At which strain along [0001] under uniaxial stress does the transverse strain of SiC (wurtzite) reach -0.100 %, within 0.020 %? Calculations with PBE in VASP answer the question. Calculations are available only at -3, -1.5, +1.5 and +3 %.

The search begins at -3 %, which gives 0.292 %. The value found up to this point is too high. A crystal that is stretched in one direction usually shrinks across it, so the search moves to +1.5 %, where the result is -0.114 %. The target is reached within the tolerance, and the search finishes here. Between the runs, a value of exactly -0.100 % would lie at roughly +1.34 %.